I sought, among 11 crystals with the rock-salt structure, a crystal with a lattice parameter a of 4.7101 Å within 0.0700 Å. The lattice parameter a was computed with BLYP+D3(BJ) in GPAW 26.7.0, one candidate at a time.

I list here the mean atomic mass of the candidates, a quantity already available for all of them.

```
candidate  mean atomic mass (u)
ScAs                      59.94
TiTe                      87.73
SnAs                      96.82
NbW                      138.37
HfC                       95.25
TiC                       29.94
YSb                      105.33
CdO                       64.20
NiO                       37.35
InTe                     121.21
MnS                       43.50
```

In earlier results for crystals with the rock-salt structure, the mean atomic mass and the lattice parameter a have mostly risen together, a higher mean atomic mass going with a larger lattice parameter a. I follow this trend in picking the next candidate. The search starts with NiO. Its lattice parameter a is 4.2272 Å. As the value is too low, I went on to CdO, whose mean atomic mass of 64.20 u is higher. The calculation gives 4.7402 Å. That matches the target of 4.7101 Å, and the search among the crystals is complete.